The aim is to find, among 11 films with (11-20) faces that contain arsenic, one with an ionisation energy of 5.39 eV to within 0.07 eV. Each candidate was calculated in turn with LDA in GPAW. The crystal structures had been relaxed beforehand with r2SCAN.

Previous calculations provide the band gap for every candidate, listed below.

```
candidate,crystal structure,film,band gap (eV)
GaInAs2(11-20),P3m1,4.1 Å,1.671
Al3BiSbAs(11-20),P3m1,4.3 Å,1.558
CuSiAsS(11-20),R3m,3.8 Å,1.279
AlGa2AsP2(11-20),P3m1,7.9 Å,1.150
RbPb2AsBr2(11-20),P-6m2,8.6 Å,0.726
AlGa4As5(11-20),R3m,4.0 Å,1.684
SrAl2GaAs(11-20),P3m1,4.2 Å,0.668
Ga3AlAs4(11-20),P3m1,4.0 Å,1.824
Al2AsP(11-20),R3m,3.9 Å,2.114
RbAsF6(11-20),R-3,7.6 Å,5.422
AlGaSbAs(11-20),R3m,8.3 Å,0.889
```

For films with (11-20) faces that contain arsenic, earlier results show that a larger band gap mostly goes with a higher ionisation energy. The choice of candidate follows this.

Starting with Ga3AlAs4(11-20), we obtain 5.62 eV. That is too high, so next is a crystal with a smaller band gap: Al3BiSbAs(11-20), at 1.558 eV. It gives 5.19 eV. That is too low, so next is a crystal with a larger band gap: AlGa4As5(11-20), at 1.684 eV. It gives 5.41 eV. This crystal matches the target of 5.39 eV, and the search stops.